**Target density for TiSiGe (Fdd2): search over biaxial strain in the (001) plane**

The aim is to find the biaxial strain in the (001) plane at which TiSiGe (Fdd2) has a density of 5.46 g/cm³, to within 0.02 g/cm³. Calculations use PBEsol in VASP 6.6.1. The setting can take the values -1.6, -0.8, 0, +0.8 and +1.6 %, and runs at intermediate settings are not possible.

The search begins at 0 %, which gives 5.62 g/cm³. Setting +1.6 % is tried next and gives 5.46 g/cm³. The choice follows from the last result being too high, since stretching a crystal usually lowers its density. That meets the target of 5.46 g/cm³ within the tolerance. The search ends after two runs.